### Finding a target effective electron mass among crystals that contain tellurium

Starting from 12 crystals that contain tellurium, candidates were calculated one by one with PBEsol+D3(BJ) in GPAW 26.7.0 to find one with an effective electron mass of 1.18 mₑ, within 0.04 mₑ. Relaxed structures were taken from prior r2SCAN+D3(BJ) calculations.

Before the search, the band gap of each candidate was already known from earlier calculations:

| candidate | structure | band gap (eV) |
|---|---|---|
| Al2TeSe | P-6m2 | 0.870 |
| In8Te2Se3S3 | Cm | 0.352 |
| Bi3SbTe4S2 | Cm | 0.346 |
| Ga4TeSeS2 | Cm | 0.929 |
| Al8Te2Se3S3 | Cm | 1.031 |
| BiTeI | P3m1 | 1.177 |
| TeCl4 | I4_1/amd | 2.890 |
| TeBr4 | I4_1/amd | 2.285 |
| GaSb3Te2SeS3 | Cm | 0.361 |
| TeI4 | I4_1/amd | 1.374 |
| TeBr2 | rutile | 0.668 |
| Ga8Te2Se3S3 | Cm | 0.855 |

Candidates were chosen using a trend seen in earlier results for crystals that contain tellurium, where a larger band gap mostly came with a larger effective electron mass. The search began with GaSb3Te2SeS3, whose effective electron mass came out as 0.26 mₑ. To raise the value, a larger band gap was needed. TeI4, with a band gap of 1.374 eV, came next and gave 1.17 mₑ. The value was within the tolerance, so this crystal was taken as the result of the search.